The aim is to find the pressure at which Ti (P6/mmm) has an elastic constant C11 of 212.77 GPa (within 3.00 GPa), using PET-OMAD-S calculations carried out with UPET. Runs are restricted to 0, 3, 6 and 12 GPa.

At 0 GPa, the initial value is 191.79 GPa.

At the outermost setting the value already fell short of the target, which leaves settings on one side only. Of these, 6 GPa is run next, with a result of 227.07 GPa.

From a straight line through the two most recent results, the target should be met at roughly 3.6 GPa. At 3 GPa, the nearest available setting, the result is 213.52 GPa.

With this value inside the tolerance, the search is complete.